Calculations in LAMMPS with EAM are used here. They should find the biaxial strain in the (010) plane at which Fe2NiPt (Cmmm) reaches a density of 12.954 g/cm³, within 0.010 g/cm³. Only a limited set of settings is available. It consists of -3, -1.5, 0 and +1.5 %.

At -3 %, the first run gives 13.091 g/cm³. Here the result is too high. It is known that stretching a crystal usually lowers its density. Following this, we try 0 %. It yields 12.851 g/cm³.

By a straight line through the last two points, the target lies at about -1.3 %. The run at -1.5 %, the nearest setting, gives 12.956 g/cm³. It meets the tolerance. In total the search took three runs.